The objective is to find, among 13 crystals that contain aluminium, a crystal whose band gap is 2.941 eV within 0.200 eV. Each candidate is calculated separately with r2SCAN+rVV10 in VASP 6.6.1. The crystal structures used here had previously been relaxed with r2SCAN. The mean atomic mass of each candidate is already known and is listed below.

| candidate | mean atomic mass (u) |
|---|---|
| AlGaSbP (P3m1) | 62.36 |
| Al2O3 (R-3c) | 20.39 |
| LuAl3 (P6_3/mmc) | 63.98 |
| BaHfAl2O6 (P4/mmm) | 46.58 |
| Sc6Al3Ga2InN12 (P-1) | 32.21 |
| Al3Ga5N8 (P3m1) | 33.85 |
| NbAl3 (I4/mmm) | 43.46 |
| YAlO3 (P6_3/mmc) | 32.78 |
| AlCuPt (Imma) | 95.20 |
| TaAl2W3Mo2 (C2) | 122.29 |
| AlGaAsN (P1) | 46.41 |
| Al2GaInSb3As (Pm) | 84.84 |
| AlW2Mo (Imm2) | 122.65 |

For crystals that contain aluminium, earlier results indicate that the band gap is mostly smaller where the mean atomic mass is higher. This trend is used to select the next candidate. A first calculation, for AlGaAsN, gives 0.000 eV. Since the result falls short of the target, the next candidate should have a lower mean atomic mass. This is Al2O3 (20.39 u), which gives 7.133 eV. A linear estimate from the last two results places the target near a mean atomic mass of 35.68 u. The closest remaining candidate is Al3Ga5N8, at 33.85 u. Its result is 2.996 eV. This crystal matches the target of 2.941 eV within the tolerance. The search ends after three runs.